A search over the strain along a shortest lattice vector under uniaxial stress for a desired density of states near the Fermi level in TiPtTe2Se2 (single layer)

For TiPtTe2Se2 (single layer), the strain along a shortest lattice vector under uniaxial stress is to be found at which the density of states near the Fermi level equals 0.337 states/eV per atom within 0.005 states/eV per atom. To this end, a series of calculations is performed in VASP 6.6.1 with PBEsol. Runs were possible at 0, +1, +2 and +4 % only, and the discussion below is confined to these settings.

As a starting point, the calculation at 0 % gives 0.358 states/eV per atom. With the initial run placed at the end of the range and its result lying above the target, every remaining candidate setting lies on a single side. Of these, +1 % is taken next, and it gives 0.334 states/eV per atom. This is sufficiently close to the target value of 0.337 states/eV per atom, and the search ends here. Interpolation between the calculated points indicates that exactly 0.337 states/eV per atom would correspond to a setting of about +0.87 %.